**Matching a wanted mean nearest-neighbour distance within crystals of three elements: a computational search**

We search 12 crystals of three elements for one with a mean nearest-neighbour distance of 1.89 Å (to within 0.03 Å), calculating candidates one by one with SevenNet-0 in SevenNet. For all candidates, the mean atomic mass is known in advance:

| candidate | mean atomic mass (u) |
|---|---|
| Al2AsP (R3m) | 40.0 |
| Mg3Se2S (P3m1) | 43.8 |
| CuScO2 (R-3m) | 35.1 |
| InCo2Ni (I4/mmm) | 72.8 |
| HfTi3O8 (C222) | 37.5 |
| MgSnP2 (R3m) | 51.2 |
| LaFeGe (P-62m) | 89.1 |
| Ge6SeS5 (P2/m) | 56.3 |
| In2Cd3Ag3 (Fmmm) | 111.3 |
| Si7SnC8 (Pm) | 25.7 |
| Li8VO6 (R-3) | 13.5 |
| GaInN2 (Pmc2_1) | 53.1 |

Among crystals of three elements, a higher mean atomic mass has mostly gone with a larger mean nearest-neighbour distance in earlier results. We use this to pick candidates.

Our first calculation, for HfTi3O8, yields 1.96 Å. The value is above the target. The next candidate should have a lower mean atomic mass. CuScO2 has 35.1 u, and it gives 1.92 Å. This is the crystal we were after, which completes the search.